The question is which strain along [110] under uniaxial stress brings the transverse strain of Zr2CuAgSi4 (P-4m2) to -0.25 %, within 0.02 %. Each run uses PBEsol in VASP. Available settings for runs: -1, -0.5, +0.5 and +1 %, and none in between.

The first run, at -1 %, gives 0.25 %.

It is known that a crystal that is stretched in one direction usually shrinks across it. With the current value too high, the next setting is -0.5 %, giving 0.12 %.

On a straight line through the last two points, the target lies at about +0.92 %. A run at the nearest setting, +1 %, gives -0.24 %.

That meets the target of -0.25 % within tolerance. The search stops here, after three runs.